### The biaxial strain in the (001) plane at which Ag2Au3Sn (C2/m) reaches a chosen volume per atom

We look for the biaxial strain in the (001) plane that brings the volume per atom of Ag2Au3Sn (C2/m) to 17.60 Å³, allowing a deviation of 0.01 Å³. The runs are PBEsol calculations carried out in the unnamed code. Calculations are available only at -1.5, -1, -0.5 and 0 %, so the answer has to be chosen from among these settings.

At 0 %, the first run gives a value of 17.90 Å³. As the value we have is too high, we use the fact that stretching a crystal usually gives it more volume to decide where to go next. This points to −1 %, for which the calculation gives 17.70 Å³. Taking the last two runs as points on a straight line puts the target at roughly −1.50 %. Running at −1.5 %, as near to that as the settings allow, gives 17.60 Å³. This meets the target of 17.60 Å³ within the tolerance, which ends the search.

The table below lists every run described above, in the order in which it was carried out.

| strain (%) | volume per atom (Å³) |
|---|---|
| 0 | 17.90 |
| −1 | 17.70 |
| −1.5 | 17.60 |